Problem: which of 12 films that contain germanium has an ionisation energy of 4.68 eV, within 0.10 eV? The ionisation energy is calculated for one candidate at a time with PBEsol in VASP 6.6.1. From earlier calculations we already have the mean nearest-neighbour distance for every candidate:

```
candidate,crystal structure,film,mean nearest-neighbour distance (Å)
MgGeO2(001),Pnma,15.1 Å,1.90
ZrGeO4(100),Cmmm,13.1 Å,1.91
GeSnSb2Te5(010),Cm,6.1 Å,2.78
Ge2TeS(11-20),R3m,6.0 Å,2.48
Si2GeSnC2(11-20),P3m1,7.0 Å,1.97
GeSnS2(010),Cm,7.8 Å,2.49
GeO2(001),P4_12_12,10.8 Å,1.73
MgGeAs2(110),I-42d,4.2 Å,2.39
SiGeN2O(010),Cc,11.3 Å,1.69
Si2Ge2SnC(100),Imm2,3.8 Å,2.05
Ti2GeO6(001),C2,5.9 Å,1.70
BaGeO3(001),P2_12_12_1,12.8 Å,1.92
```

Since earlier results for films that contain germanium show that a larger mean nearest-neighbour distance mostly comes with a lower ionisation energy, the mean nearest-neighbour distance serves as a guide.

Starting with Ge2TeS(11-20), the calculation gives an ionisation energy of 4.81 eV. To bring the value down, GeSnS2(010) is calculated (mean nearest-neighbour distance 2.49 Å, larger): 4.67 eV. With this crystal the search ends after two runs.